The aim here is to find the isotropic strain at which the shortest interatomic distance of Ti (hcp) reaches 2.857 Å, within 0.004 Å. This is done with calculations using r2SCAN in the unnamed plane-wave code. No settings other than -3, -2.5, -2, -1.5, -1, -0.5 and 0 % can be used in the calculations.

The search starts at 0 %, where the result is 2.874 Å. Because stretching the lattice lengthens the bonds, and the value at this point is too high, it makes sense to move to −1 %. This run gave 2.845 Å. From the last two runs, a straight line would reach the target near −0.59 %. Since the nearest available setting is −0.5 %, the next run uses it and gives 2.859 Å. Since this lies within the tolerance, no further runs are needed.